**Finding a target elastic constant C12 among crystals of space group I-42m that contain germanium**

Out of 15 crystals of space group I-42m that contain germanium, we want one whose elastic constant C12 comes to 88.51 GPa, with a tolerance of 2.00 GPa. The elastic constant C12 is computed with PBEsol in the unnamed code, one candidate after another.

Here are the formation energies of the candidates, all from earlier calculations.

| candidate | formation energy (eV/atom) |
|---|---|
| ZnCu2GeS4 | -0.4935 |
| HfCo4Ge6 | -0.3606 |
| Cu2HgGeTe4 | -0.0832 |
| Ga4GeSb2Se | -0.1707 |
| Al4GeSb2Te | -0.1329 |
| Al4GeSb2Se | -0.1938 |
| Zr3GeO8 | -3.0833 |
| ZnCu2GeTe4 | -0.1367 |
| MgCu2GeTe4 | -0.2276 |
| Ga4GeSb2Te | -0.1358 |
| CdAg2GeTe4 | -0.1083 |
| CdAu2GeTe4 | -0.0729 |
| In4GeSb2Se | -0.1164 |
| Ag2HgGeSe4 | -0.1718 |
| CdAg2GeSe4 | -0.2559 |

Among crystals of space group I-42m that contain germanium, a higher formation energy mostly goes with a lower elastic constant C12, according to earlier results. That helps us decide which candidate to try.

The first candidate is CdAg2GeSe4, and its elastic constant C12 comes out as 50.51 GPa. Too low. We pick HfCo4Ge6, whose formation energy is lower at -0.3606 eV/atom, and obtain 88.58 GPa. This crystal meets the target of 88.51 GPa within the tolerance, so we stop after two runs.